# Matching a required minimum direct gap of NaZr2BiO6 (R3) through the biaxial strain in the (10-10) plane

For NaZr2BiO6 (R3), the biaxial strain in the (10-10) plane was varied to bring the minimum direct gap to 3.856 eV, within 0.020 eV. Each run was an r2SCAN calculation in the unnamed code. Because runs were possible at -2, -1, 0, +1 and +2 % only, the search was restricted to this set of settings.

The first setting tried was 0 %, and the result was 3.733 eV.

The value was below the target. Since one run could not show the direction, a second run was made at −2 %, which gave 3.540 eV.

From a straight line through the two most recent runs, the target lay at about +1.3 %. The next run was made at +1 %, the nearest available setting, and gave 3.825 eV.

Moving in the same direction, the next run was made at +2 %, further on than before. It gave 3.913 eV.

In the end no available setting worked. The target, 3.856 eV, was between the values from +1 % and +2 %, and both missed the tolerance. The best of these was +1 % at 3.825 eV. A linear fit between the two results suggested about +1.4 %.